### A search among crystals of three elements for a given electronic permittivity

The task is to find, among 13 crystals of three elements, a crystal with an electronic permittivity of 3.9, within 0.4. Candidates are calculated one at a time with PBEsol in Quantum ESPRESSO. The band gap of each candidate is known from earlier calculations and is listed below.

| candidate | structure | band gap (eV) |
|---|---|---|
| LiBC | P6_3/mmc | 0.78 |
| Na3TaS4 | P-43m | 3.24 |
| NaNbS2 | P6_3/mmc | 0.59 |
| Li2HfF6 | P-31m | 7.72 |
| K4BrF3 | Pm-3m | 5.08 |
| NaMgF3 | Cmcm | 6.73 |
| SrClF | P4/nmm | 5.73 |
| Na3Cl2F | I4/mmm | 4.86 |
| Sr4TeS3 | Pm-3m | 2.00 |
| MgCd2S3 | P3m1 | 1.47 |
| SrTiO3 | cubic perovskite | 1.85 |
| AlGa3P4 | P-43m | 1.47 |
| Rb2PdF6 | Fm-3m | 2.24 |

As a guide, earlier data on crystals of three elements show that the electronic permittivity is mostly lower for those whose band gap is larger. First, K4BrF3 is calculated. Its electronic permittivity is 2.1. Since the value falls short of the target, a crystal with a smaller band gap is chosen next. This is Na3TaS4, at 3.24 eV, which gives 2.3. The value lies below the target, so Sr4TeS3, whose band gap is smaller at 2.00 eV, is calculated next. It gives 5.2. Drawing a straight line through the two latest results gives a band gap of roughly 2.56 eV. Among the candidates left, Rb2PdF6 (2.24 eV) is closest and gives 2.3. The search ends without a match. From the results so far and the rule that guided the search, the wanted crystal should have a band gap between 2.00 eV and 2.24 eV, but none of the untried candidates lies in that interval. The closest result was that of Sr4TeS3, at 5.2.